Among 11 crystals of the WC type, one with a density of 8.863 g/cm³ is wanted. Results within 0.300 g/cm³ count as a match. The density comes from SCAN calculations in VASP, done for one candidate after another. For all candidates, the mean atomic mass is already available. The following table lists it.

| candidate | mean atomic mass (u) |
|---|---|
| WP | 107 |
| TiCu | 56 |
| CoAg | 83 |
| AlP | 29 |
| FeRu | 78 |
| RhW | 143 |
| MoN | 55 |
| TaCu | 122 |
| GaN | 42 |
| MoC | 54 |
| TaAs | 128 |

Earlier results for crystals of the WC type show a trend. Those with a higher mean atomic mass mostly have a higher density. We use this to guide the choice.

I started with FeRu. The calculation gives 11.268 g/cm³. The last result is above the target. So I looked for a lower mean atomic mass. MoC has a mean atomic mass of 54 u and gives 8.688 g/cm³. The result lies within the tolerance. This crystal is the answer, found after two runs.